The question here is which of 12 crystals that contain boron has a formation energy of -0.711 eV/atom, within 0.040 eV/atom. The formation energy is calculated one candidate at a time with PET-OMAD-S in UPET. Previous calculations have established the volume per atom of each candidate. These values are collected here.

```json
[
  {"candidate": "B4AsP3", "structure": "Cm", "volume per atom (Å³)": 12.07},
  {"candidate": "Y6GaPbB2", "structure": "P4/mmm", "volume per atom (Å³)": 24.29},
  {"candidate": "In2B3As5", "structure": "Imm2", "volume per atom (Å³)": 18.42},
  {"candidate": "BaBC7", "structure": "Amm2", "volume per atom (Å³)": 12.89},
  {"candidate": "In4B2Sb2AsP3", "structure": "Cm", "volume per atom (Å³)": 20.97},
  {"candidate": "YGa2BN4", "structure": "Pm", "volume per atom (Å³)": 11.11},
  {"candidate": "AgSiB", "structure": "P6_3/mmc", "volume per atom (Å³)": 13.88},
  {"candidate": "ScGaBN3", "structure": "P3m1", "volume per atom (Å³)": 10.47},
  {"candidate": "In4B2AsP5", "structure": "Pm", "volume per atom (Å³)": 20.29},
  {"candidate": "GaBP2", "structure": "P3m1", "volume per atom (Å³)": 15.51},
  {"candidate": "AlB2N3", "structure": "P3m1", "volume per atom (Å³)": 7.38},
  {"candidate": "YSc2BN4", "structure": "I-4m2", "volume per atom (Å³)": 11.19}
]
```

For crystals that contain boron, previous results indicate that the formation energy is mostly higher where the volume per atom is larger. This trend is used to choose candidates.

For In4B2Sb2AsP3, the first crystal calculated, the result is 0.065 eV/atom. The result lies above the target. We therefore move to a smaller volume per atom and calculate BaBC7 (12.89 Å³), which yields -0.173 eV/atom. This is too high, so a crystal with a smaller volume per atom is next: AlB2N3, whose volume per atom is 7.38 Å³. It gives -1.084 eV/atom. A straight line through the last two results places the target at a volume per atom of about 9.64 Å³. The closest remaining candidate is ScGaBN3 (10.47 Å³), which gives -0.759 eV/atom. From a linear estimate through the last two results, the target lies near a volume per atom of 10.93 Å³. The closest remaining candidate is YGa2BN4, at 11.11 Å³, which gives -0.728 eV/atom. This crystal is the one sought, and the search ends with five runs in total.